The task is to pick from 14 crystals that contain zinc the one whose band gap is 0.88 eV, to within 0.10 eV. Each candidate in turn is calculated with LDA (VWN), using FLEUR MaX-R8.1. The structures were relaxed beforehand with r2SCAN. The table gives the known mean atomic mass of each candidate.

```
candidate,mean atomic mass (u)
ZnHgS2 (P6_3mc),82.52
ZnN (zinc blende),39.69
ZnO (zinc blende),40.69
ZnHg3S4 (P-43m),99.42
MgZnO2 (Pmmn),30.42
Zn2Cd2SeS3 (P3m1),66.34
MgZnO2 (P4/mmm),30.42
Cu2ZnSnSe4 (I-4),78.38
Mg5ZnTe6 (P-31m),79.38
Mg2ZnCdO4 (R-3m),36.30
ZnTe (zinc blende),96.49
La2TiZnO6 (R-3),48.71
ZnO (rock salt),40.69
MgZnO2 (R-3m),30.42
```

In crystals that contain zinc, a higher mean atomic mass tends to come with a smaller band gap. Earlier results show this, and it steers the next pick. First comes Cu2ZnSnSe4, with a result of 0.00 eV. The value is too low. Next comes La2TiZnO6, whose mean atomic mass is lower, at 48.71 u. It gives 3.00 eV. A linear estimate from the last two points gives a mean atomic mass of about 69.68 u. Of those left, Zn2Cd2SeS3 comes nearest, with 66.34 u. It gives 0.92 eV. So this crystal is the one. The search took three runs.